The question is which of 10 films that contain chlorine has an electron affinity of 3.8 eV, within 0.1 eV. I calculate the electron affinity with PBE in Quantum ESPRESSO 7.5, one candidate at a time.

The table below lists the band gap of each candidate from earlier calculations.

\begin{tabular}{lrrr}
\hline
candidate & crystal structure & film & band gap (eV) \\
\hline
Pb2ClOF(110) & Cmme & 8.0 Å & 2.525 \\
La2I3Cl3(0001) & – & 9 Å, I at the surface & 2.329 \\
CsK3Cl4(11-20) & R-3m & 11.6 Å & 4.237 \\
CsAgCl2(001) & Cmcm & 5.8 Å & 2.850 \\
CsMgCl3(11-20) & P6\_3/mmc & 11.2 Å & 4.569 \\
NaCl(110) & rock salt & 16.1 Å & 4.323 \\
Ca2NCl(11-20) & P-3m1 & 5.4 Å & 0.456 \\
Mg2PCl(11-20) & P3m1 & 5.9 Å & 1.115 \\
Rb2BrCl(110) & P4/mmm & 8.7 Å & 3.788 \\
Tl3ICl2(11-20) & P-6m2 & 4.6 Å & 2.846 \\
\hline
\end{tabular}

I let earlier results for films that contain chlorine guide the choice. In those, the electron affinity is mostly smaller where the band gap is larger.

For CsMgCl3(11-20), the first candidate, the electron affinity comes out at 2.2 eV. Too low, so I move to a smaller band gap. La2I3Cl3(0001) has 2.329 eV and comes out at 3.7 eV. It falls within the tolerance, so this crystal is the one, found after two runs.